Among 13 crystals that contain beryllium, an effective hole mass of 0.62 mₑ, within 0.08 mₑ, is sought. Each candidate is calculated in turn with PBE in Quantum ESPRESSO. Earlier calculations give the minimum direct gap for each candidate, as follows.

```
candidate       structure  minimum direct gap (eV)
KBe2BH2O3             R32                    5.062
Be3HgS4              P3m1                    1.011
BeCd2HgS4              Pm                    0.966
Y2BeAs2Te           P-6m2                    1.543
Be2Cd2Te3Se           R3m                    0.812
Be3Cd3Se5S           P3m1                    0.924
Zn4BeSe5            I-4m2                    1.505
ZnBe3O4              Amm2                    3.594
BeSe          zinc blende                    4.246
CaBe2CS              P3m1                    2.173
ZnBeS2               P3m1                    3.106
NaBeAs       half-Heusler                    1.716
RbBe2BO3F2            R32                    5.963
```

The choice is guided by earlier results for crystals that contain beryllium: a larger minimum direct gap usually comes with a larger effective hole mass.

For BeCd2HgS4, the first candidate, the effective hole mass is 0.33 mₑ. The result lies below the target, so Y2BeAs2Te is tried next, as its minimum direct gap is larger (1.543 eV). It gives 0.30 mₑ. Y2BeAs2Te gives a result further from the target, contrary to the rule of thumb. So more than minimum direct gap matters. Since the value is too low, we choose CaBe2CS, which has a larger minimum direct gap of 2.173 eV. The calculation yields 0.50 mₑ. Drawing a straight line through the two most recent results points to a minimum direct gap of roughly 2.551 eV. Among the candidates left, ZnBeS2 lies closest, at 3.106 eV, and its calculation returned 0.57 mₑ. The result is within the tolerance. This crystal is the one sought, found after four runs.